We sought the biaxial strain in the (100) plane at which the mean nearest-neighbour distance of Co5Ir (Amm2) reaches 2.4751 Å, within 0.0003 Å, using SevenNet-l3i5 calculations in SevenNet. Only the settings -2, -1, 0, +1 and +2 % can be computed.

The starting point was +2 %, which gave 2.4770 Å.

So far the result is too high. It is known that stretching a crystal usually moves its atoms apart. The search therefore moves to +1 %. There the value is 2.4759 Å.

Drawing a straight line through the last two results gives about +0.3 % for the target. The closest setting available, 0 %, gave 2.4744 Å.

No available setting meets the tolerance. The results for 0 % and +1 %, two adjacent settings, lie on either side of 2.4751 Å. The better of these is 0 %, giving 2.4744 Å. Interpolating linearly between them, the target would be reached at about +0.5 %.